Which of 13 crystals of two elements has a mean nearest-neighbour distance of 2.50 Å, within 0.03 Å? I calculate the mean nearest-neighbour distance with r2SCAN+D3(BJ) in VASP, one candidate at a time. The mean atomic mass is known for all candidates. The table below shows it.

\begin{tabular}{lr}
\hline
candidate & mean atomic mass (u) \\
\hline
MoF6 (Pnma) & 30 \\
SbI3 (P6\_3) & 126 \\
KP3 (I4/mcm) & 33 \\
AlAs (zinc blende) & 51 \\
PtTe (R-3m) & 161 \\
ZrTe2 (R-3m) & 115 \\
SbS (P-3m1) & 77 \\
MgSe2 (Pa-3) & 61 \\
BiP5 (Cm) & 61 \\
In2O (Pn-3m) & 82 \\
Te2Se (C2) & 111 \\
MgTe (R-3m) & 76 \\
MgCl2 (Pmma) & 32 \\
\hline
\end{tabular}

Among crystals of two elements, earlier results show that a higher mean atomic mass mostly comes with a larger mean nearest-neighbour distance. So I use the mean atomic mass to decide which candidate to try.

I start with MgCl2. The calculation gives 2.44 Å.

The result is below the target. I therefore choose KP3, with a higher mean atomic mass of 33 u, and get 2.48 Å.

It matches the target of 2.50 Å within the tolerance, so this is the crystal I was looking for.